Tuning the in-plane stress of TiNiSi2 (P4/mmm) by biaxial strain in the (001) plane

Calculations with PBE in VASP were used to locate the biaxial strain in the (001) plane at which the in-plane stress of TiNiSi2 (P4/mmm) came to 7.07 GPa, within 0.80 GPa. Only the settings -3, -1.5, +1.5 and +3 % were available for the calculations.

The search began at −3 %, which gave −9.28 GPa. It is known that more stretching needs more tensile stress. As the current value was too low, +1.5 % was tried next and yielded 3.66 GPa. A linear estimate based on the last two runs gave about +2.7 %, and the next calculation was made at the nearest setting, +3 %. It gave 6.87 GPa. This value fell within the tolerance, so the search was concluded after three runs.